Finding the strain along [111] under uniaxial stress that gives MnGa4 (Im-3m) the wanted maximum atomic spin moment

The aim here is to find the strain along [111] under uniaxial stress at which MnGa4 (Im-3m) has a maximum atomic spin moment of 1.24 μB, within 0.01 μB. The calculations use PBE in GPAW. We only have calculations at -3, -1.5, 0, +1.5 and +3 %, so those are the settings to choose from.

The search begins at -1.5 %, with a result of 1.18 μB.

Too low so far. To see which way the value moves, we add a run at +1.5 %, which gives 1.24 μB. Done: +1.5 % gives 1.24 μB, which meets the target of 1.24 μB. In all, the search needed two runs.